**Selecting from crystals of space group Cm that contain nitrogen by band gap**

We have 9 crystals of space group Cm that contain nitrogen and want one with a band gap of 0.6 eV, within 0.1 eV. The band gap is calculated for one candidate at a time, with PBEsol using Quantum ESPRESSO 7.5. The table below gives the known mean atomic mass of each candidate.

```
candidate   mean atomic mass (u)
ScAlInN3                   38.13
Sc3B5N8                    18.81
AlInB4N6                   22.42
CrFeCo2N4                  35.22
Sc3AlIn3N7                 43.17
Al5Ga3N8                   28.51
Al2GaSbN2                  45.58
GaIn4BN6                   51.99
Zr7HfC5N3                  57.45
```

The choice is guided by earlier results for crystals of space group Cm that contain nitrogen. In these, a higher mean atomic mass mostly comes with a smaller band gap.

The first candidate is Al5Ga3N8, with a band gap of 3.2 eV. This is above the target. A higher mean atomic mass should help. GaIn4BN6 has a mean atomic mass of 51.99 u, and its result is 0.6 eV. With this result the search ends: this crystal is the one that was looked for.